Dependence of the volume per atom of AlGa3As3P (Amm2) on strain along [010] under uniaxial stress

The target is a volume per atom of 22.011 Å³ for AlGa3As3P (Amm2), within 0.020 Å³. The corresponding strain along [010] under uniaxial stress is located by a sequence of PET-OMAD-S calculations in UPET. Only the settings -1.6, -0.8, 0, +0.8 and +1.6 % are accessible to the calculations.

A first calculation at 0 % gives 22.106 Å³. The current value is too high. It is known that stretching a crystal usually gives it more volume. The search therefore moves to -0.8 %, which yields 22.018 Å³. The result is within the tolerance, so the search is complete after two runs.